Searching films that contain antimony for a given work function

This search runs through 11 films that contain antimony one by one. It stops at a work function of 4.510 eV, within 0.030 eV. All calculations use PBE in GPAW. Earlier calculations supply the mean nearest-neighbour distance for each candidate. The table below gives them.

| candidate | crystal structure | film | mean nearest-neighbour distance (Å) |
|---|---|---|---|
| GaAlSb2(010) | Cm | 8.2 Å | 2.77 |
| BaPtSb(11-20) | P-6m2 | 4.6 Å | 2.85 |
| Mn3Cu2Pt5Sb5(110) | – | 11 Å, Cu at the surface | 2.61 |
| MnNiSb(110) | half-Heusler | 10.4 Å | 2.50 |
| ScSb(001) | rock salt | 17.6 Å | 2.91 |
| LuZrSb(100) | I4/mmm | 4.3 Å | 3.03 |
| Cu2Sb(100) | P4/nmm | 6.1 Å | 2.56 |
| HgSbTe2(11-20) | P-6m2 | 7.7 Å | 2.89 |
| InCuAuSb(11-20) | P3m1 | 4.3 Å | 2.64 |
| Mn2BiSb(11-20) | P-6m2 | 4.2 Å | 2.67 |
| AlSb(100) | I-4m2 | 5.5 Å | 2.90 |

Earlier results cover films that contain antimony. In these, the work function is mostly smaller where the mean nearest-neighbour distance is larger. The search uses this as a guide.

1. LuZrSb(100) is calculated first. It gives 3.679 eV.
2. The result falls short of the target. So the search moves to a smaller mean nearest-neighbour distance, picking InCuAuSb(11-20) (2.64 Å). The result is 4.367 eV.
3. The linear estimate calls for a mean nearest-neighbour distance near 2.56 Å. The closest remaining candidate is Cu2Sb(100), with 2.56 Å. The result is 4.527 eV.

The result matches 4.510 eV. This crystal is the answer.